Among 14 crystals of space group P3m1, we looked for one with a minimum direct gap of 2.352 eV, allowing 0.100 eV, and evaluated the candidates one by one with r2SCAN in GPAW. Each structure was first relaxed with PBEsol, and these calculations started from the result.

The mean atomic mass, already known for every candidate, is listed below.

```
candidate,mean atomic mass (u)
ScAlN2,24.99
ScGaN2,35.67
Al3AsP2,36.30
ScAlP2,33.47
BaAlSiH,48.35
ScBN2,20.95
Zn3CdSeS3,60.46
SiGe7,67.06
AlGa7P8,47.68
Si3Sn,50.74
ScInN2,46.95
B2SbP,43.59
Al2GaInN4,36.82
Si5PbC6,34.97
```

Among crystals of space group P3m1, a higher mean atomic mass has mostly gone with a smaller minimum direct gap in earlier results, and this guides which candidate to try.

A first calculation for Si5PbC6 yields a minimum direct gap of 1.225 eV.

Since the result is too low, we chose ScBN2, whose mean atomic mass is lower at 20.95 u, and obtained 2.338 eV.

That is close enough to the target, 2.352 eV, and the search ends with this crystal after two runs.